### Finding the biaxial strain in the (11-20) plane at which Co3NiSi4 (R3) reaches a target mean nearest-neighbour distance

Here is how I found the biaxial strain in the (11-20) plane at which Co3NiSi4 (R3) has a mean nearest-neighbour distance of 2.2991 Å, to within 0.0010 Å. All runs were done with PBEsol in VASP. I should add that I can only run the calculations at -2, -1, 0, +1 and +2 % and at nothing in between.

At +1 %, the first calculation came out at 2.3086 Å. Since the value was too high and stretching a crystal usually moves its atoms apart, the sensible next step was 0 %. It gave 2.3056 Å.

On a straight line through the previous two points the target falls at about -2.2 %. Taking the nearest setting, -2 %, gave 2.2865 Å. Drawing a straight line through the last two results puts the target at roughly -0.7 %. The closest setting I could use was -1 %, and there the result was 2.2986 Å. Since this lies within the tolerance, the search was complete after four runs.